Dependence of the mean nearest-neighbour distance of Nb (bcc) on the thickness of a film with (110) faces

Calculations with PBE, performed in VASP, are used to find the thickness of a film with (110) faces at which Nb (bcc) has a mean nearest-neighbour distance of 2.8054 Å, allowing a deviation of 0.0070 Å. Calculations are available only at the settings 4.7, 9.4, 14 and 18.7 Å.

The initial run is made at 18.7 Å and gives 2.8243 Å.

First run: extreme setting, value too high. Only the settings on one side remain, so 14 Å comes next. Result: 2.8059 Å. This is close enough to the target of 2.8054 Å, and the search stops.